The question here is which of 16 crystals that contain tungsten has a formation energy of -0.21 eV/atom, within 0.03 eV/atom. The formation energy is calculated for one candidate at a time with SevenNet-l3i5 in SevenNet. The following table gives the mean nearest-neighbour distance of the candidates, taken from calculations made earlier.

| candidate | structure | mean nearest-neighbour distance (Å) |
|---|---|---|
| Ta2W3C2N3 | Pm | 2.193 |
| TaWMoAs2P | Cm | 2.530 |
| Nb3AlPtW3 | R3 | 2.615 |
| W5Mo | Cmmm | 2.752 |
| NbWMo | P3m1 | 2.775 |
| ZrWC | P3m1 | 2.168 |
| CuW | Pmma | 2.615 |
| Nb2WCN2 | Cm | 2.196 |
| ZrTaW2Si4 | Pm | 2.519 |
| AgW | Pmma | 2.716 |
| Co3Ru3WMo | Pm | 2.568 |
| TaWSi3Ge | P4mm | 2.665 |
| Ni3W2Si | P6_3/mmc | 2.463 |
| HfWC | P3m1 | 2.161 |
| WSiGe | I4mm | 2.662 |
| Nb2WCN2 | I4mm | 2.151 |

For crystals that contain tungsten, a larger mean nearest-neighbour distance has mostly been found together with a higher formation energy in earlier results. The search uses this to decide which candidate to calculate next. The first candidate is TaWMoAs2P, whose formation energy comes out as -0.37 eV/atom. With the last result too low, WSiGe is chosen next for its larger mean nearest-neighbour distance of 2.662 Å. Its calculation gives -0.15 eV/atom. Since the result lies above the target, a crystal with a smaller mean nearest-neighbour distance is taken next: Nb3AlPtW3, at 2.615 Å, which gives -0.22 eV/atom. Since the result lies within the tolerance around the target of -0.21 eV/atom, this crystal is the one sought, and the search is complete.